Using LAMMPS with Tersoff, runs for SiC (P6_3mc) at different values of strain along [11-20] under uniaxial stress are made until the volume per atom comes within 0.01 Å³ of 10.30 Å³. Runs can be done at -1.5, -0.75, 0, +0.75 and +1.5 % only.

First run at 0 %: 10.36 Å³. With the value too high and the fact that stretching a crystal usually gives it more volume, -1.5 % is the next setting to run. It yields 10.25 Å³. From the last two runs, a linear estimate gives roughly -0.82 %. The closest setting that can be run is -0.75 %, and it yields 10.30 Å³. This meets the tolerance. Search finished.